For RbHO (P2_1/m), the biaxial strain in the (001) plane giving a volume per atom of 18.54 Å³, with a tolerance of 0.02 Å³, was searched for. The calculations were carried out at the PBE level using GPAW 26.7.0. The accessible settings are restricted to -0.8, 0, +0.8 and +1.6 %, and no runs are possible at any other value.

The first run, at -0.8 %, gave 18.19 Å³. So far the result is too low. It is known that stretching a crystal usually gives it more volume. Accordingly, 0 % is chosen as the next setting, and 18.37 Å³ is obtained.

Drawing a straight line through the last two points yields about +0.76 % for the target. The next run was therefore performed at +0.8 %, giving 18.49 Å³. The direction of the last step was correct, but a larger change was required. At +1.6 %, 18.53 Å³ was obtained. The target of 18.54 Å³ is thus met within the tolerance, and the search is ended after four runs.